## Biaxial strain in the (0001) plane as a means of setting the Fermi velocity of FeCoNi2 (R-3m)

The aim is to identify the biaxial strain in the (0001) plane for which FeCoNi2 (R-3m) exhibits a Fermi velocity of 3.717 ×10⁵ m/s within 0.009 ×10⁵ m/s. The calculations employ r2SCAN as implemented in VASP. Structural relaxation preceded the present calculations and was carried out with PBEsol. The set of settings at which runs were possible comprises -1.5, -1, -0.5 and 0 % and no others.

At 0 %, the first result is 3.536 ×10⁵ m/s. A result that is too low at the outermost setting leaves only one direction open. The subsequent run therefore used -0.5 %, for which the value was 3.594 ×10⁵ m/s. From a linear estimate through the last two points, the target is expected near -1.56 %. We therefore run at -1.5 %, the closest available setting, and obtain 3.711 ×10⁵ m/s. This value lies within the tolerance, and the search therefore ends after three runs.